### Finding the biaxial strain in the (001) plane that gives MgZn2CdO4 (Amm2) a chosen volume per atom

The aim is to find the biaxial strain in the (001) plane at which the volume per atom of MgZn2CdO4 (Amm2) reaches 13.7 Å³, within 0.1 Å³. Calculations with PBE in VASP answer this. Runs could be carried out at -2.4, -1.2, 0, +1.2 and +2.4 % and at no other setting.

The search begins at 0 %, which gives 14.0 Å³. The value obtained so far was too high. It is known that stretching a crystal usually gives it more volume. The next run therefore used −2.4 %, on the side this points to. It gave 13.7 Å³. The target was 13.7 Å³, and this result lies within the tolerance. The search therefore ends.